How to find the thickness of a film with (110) faces that gives GaCo (CsCl type) a wanted density of states near the Fermi level

We want to find the thickness of a film with (110) faces at which GaCo (CsCl type) has a density of states near the Fermi level of 0.589 states/eV per atom, allowing 0.020 states/eV per atom either way. Each run is a calculation with PBE in GPAW 26.7.0. Runs are available at 6.1, 8.1, 10.2 and 12.2 Å and at no other settings.

Starting at 10.2 Å, the calculation returns 0.670 states/eV per atom.

The value is above the target, but a single run does not show the direction. A second run at 12.2 Å gives 0.600 states/eV per atom. This result is close enough to the target, so the search stops after two runs.